## Screening crystals that contain tin for a given mean nearest-neighbour distance

A mean nearest-neighbour distance of 2.9352 Å, within 0.0400 Å, is the target. The 11 candidates are crystals that contain tin, and each is calculated individually with r2SCAN in VASP. For all candidates, the mean atomic mass is known in advance. It is listed in the following table.

```
candidate	structure	mean atomic mass (u)
Sn3C5	P-43m	52.0
Sn4Se3S	P4/mmm	93.0
MgGe2SnAs4	Cm	73.5
GaSnBr5	Immm	84.0
AgAuSn	R3m	141.2
Hg3SnTe2S2	P4/mmm	130.0
Si4GeSn3	P-43m	67.6
Si3Ge5Sn2	Imm2	68.5
TaSn2BiO6	R-3	72.3
SnSiO4	P2	35.1
Ge6SnPb5	P-4m2	132.5
```

Within crystals that contain tin, earlier results show a trend. Those whose mean atomic mass is higher mostly have a mean nearest-neighbour distance that is larger. This trend guides which candidate is taken next.

1. MgGe2SnAs4 is calculated first. The result is 2.5043 Å.
2. Since the result is too low, Sn4Se3S is chosen next for its higher mean atomic mass of 93.0 u. It yields 2.9525 Å.

The result meets the target of 2.9352 Å within the tolerance. This crystal is the one sought, and the search ends after two runs.